**La2ZnNiSb4 (P-4m2): pressure required for a given volume per atom**

This search determined the pressure at which the volume per atom of La2ZnNiSb4 (P-4m2) equalled 24.69 Å³ within 0.10 Å³, using PBE in SIESTA 5.4.2. At no setting other than 0, 2, 4 and 8 GPa was a run possible.

The search began at 4 GPa, where the calculation gave 24.11 Å³. The result up to this point was too low. Because pressure lowers the volume per atom, the setting was changed to 0 GPa. This gave 25.41 Å³. A straight line through the last two runs reached the target at about 2.2 GPa. The nearest available setting, 2 GPa, gave 24.73 Å³. This was within the tolerance, and the search ended.